### Tuning the lattice parameter a of CrF6 (R-3) through the pressure

For CrF6 (R-3), the goal is a lattice parameter a of 4.4586 Å within 0.0100 Å, and r2SCAN+rVV10 calculations in VASP are used to find the pressure that achieves it. Because the runs could be performed only at 0, 2, 4 and 6 GPa, the search for the wanted value is restricted to these settings.

The search opens with a run at 0 GPa, which gives 4.6907 Å. The value so far was too high. Because pressure usually shortens the lattice parameters, the next run used 4 GPa, which gave 4.5089 Å. The straight line through the two latest points crosses the target at about 5.1 GPa, and the nearest available setting, 6 GPa, yields 4.4545 Å. That is close enough to the target of 4.4586 Å, and the search is complete after three runs.